Finding the strain along [110] under uniaxial stress at which SiC (zinc blende) reaches a target volume per atom

The question addressed here is which strain along [110] under uniaxial stress brings the volume per atom of SiC (zinc blende) to 10.39 Å³, to within 0.01 Å³, and it is answered by a series of PBEsol calculations with GPAW. Runs are available at -2, -1, 0, +1 and +2 % and at no other setting.

The search opens with a run at +1 %, which gives 10.46 Å³. As the current result is too high and stretching a crystal usually gives it more volume, the search continues on the side this indicates, with 0 %. That run gives 10.39 Å³. The target of 10.39 Å³ is thus met within the tolerance, which concludes the search.